Finding the biaxial strain in the (001) plane at which Pt3W (I4/mmm) reaches a target Fermi velocity

The task is to bring the Fermi velocity of Pt3W (I4/mmm) to 5.00 ×10⁵ m/s, within 0.04 ×10⁵ m/s, by changing the biaxial strain in the (001) plane. Each run is a PW91 calculation in FLEUR MaX-R8.1. The structures used here come from an earlier relaxation with PBE. Only a fixed set of settings can be used. These are -2.25, -1.5, -0.75 and 0 %.

We start at 0 %. The result is 4.12 ×10⁵ m/s. The first setting lies at the end of the range. Its value is too low. So the search continues on the one side that is left, with -0.75 %. This gives 4.38 ×10⁵ m/s.

The linear estimate from the last two runs is about -2.54 %. The closest setting we can use is -2.25 %. There the result is 5.00 ×10⁵ m/s. The result lies within the tolerance of the target value. We stop.